The pressure is to be found at which GaN (wurtzite) has a phonon-limited electron mobility at 300 K of 1438 cm²/(V s), within 20 cm²/(V s). Calculations are done with PBEsol in Quantum ESPRESSO 7.5. The mobility also draws on other calculations: HSE06 bands from VASP, and GGA electron–phonon couplings from Quantum ESPRESSO. Calculations are possible at 0, 3, 6, 9 and 12 GPa and at no other setting.

A first run at 9 GPa gives 1365 cm²/(V s).

This is too low. With one run, the direction is not yet known, so a second run is made at 6 GPa, giving 1448 cm²/(V s).

With this, the target of 1438 cm²/(V s) is matched within the tolerance. The search ends here.